## Tuning the density of In2AgAu4Sn (Pmm2) through the strain along [100] under uniaxial stress

Here the task is to find which strain along [100] under uniaxial stress gives In2AgAu4Sn (Pmm2) a density of 12.485 g/cm³, within 0.005 g/cm³, and r2SCAN calculations in VASP do the work. Now, runs can be done at -2.25, -1.5, -0.75 and 0 %, but not at any other setting.

Beginning at 0 %, the result is 12.456 g/cm³. What we have so far is too low. Physics helps here: stretching a crystal usually lowers its density. Following that, the next setting is −1.5 %, and it gives 12.519 g/cm³. Following a straight line through the last two results lands us near −0.69 %. Running at the closest setting, −0.75 %, we get 12.488 g/cm³. That is close enough, and with three runs made the search is finished.